## Screening crystals that contain aluminium by elastic constant C33

This search runs through 11 crystals that contain aluminium one by one. It stops at an elastic constant C33 of 414 GPa, within 10 GPa. All calculations use PET-OMat-S in UPET. Known values of the volume per atom, from earlier calculations, are as follows:

```
candidate	structure	volume per atom (Å³)
TiAlNiCu	P4mm	13.289
Ba2NbAlSe6	P4/mmm	26.954
TaAlC2	P6_3mc	13.264
AlMoN2	P-3m1	9.312
ScAlBi2O6	R3	12.708
NbAlRhRu	P4mm	14.882
Al2NiCu	P4/mmm	12.577
Al3CuPt	I4mm	14.540
Al3Ga3BiAs5	P3m1	25.173
Sc2AlAg5	R-3m	18.349
Sc4Al2InN7	R3m	10.860
```

Among crystals that contain aluminium, a larger volume per atom mostly goes with a lower elastic constant C33. Earlier results show this. The choice of candidate follows it.

1. The opening candidate, ScAlBi2O6, yields 168 GPa.
2. Too low. AlMoN2, with a smaller volume per atom of 9.312 Å³, comes next. It yields 720 GPa.
3. Linear estimate for the volume per atom: about 11.195 Å³. Nearest remaining candidate: Sc4Al2InN7, at 10.860 Å³. Result: 420 GPa.

The result matches 414 GPa. This crystal is the answer.